The question here is at which biaxial strain in the (001) plane the minimum direct gap of WMo3O12 (Pm) reaches 1.97 eV, within 0.03 eV. It is answered with rev-vdW-DF2 calculations in VASP. The geometries are taken from an earlier relaxation carried out with rVV10. Calculations for this entry are available only at -2.4, -1.2, 0, +1.2 and +2.4 %.

The search begins at 0 %, where the result is 2.32 eV. The value lies above the target. With only one point it is unclear in which direction to move, so the next run is at +2.4 %. It gives 2.57 eV. By a linear estimate from the last two runs, the target should lie near -3.4 %. Using the closest available setting, -2.4 %, gives 1.96 eV. This result lies within the tolerance, and the search ends.

The table that follows lists each of these runs in turn, in the order they were made.

```
strain (%)  minimum direct gap (eV)
0                              2.32
2.4                            2.57
-2.4                           1.96
```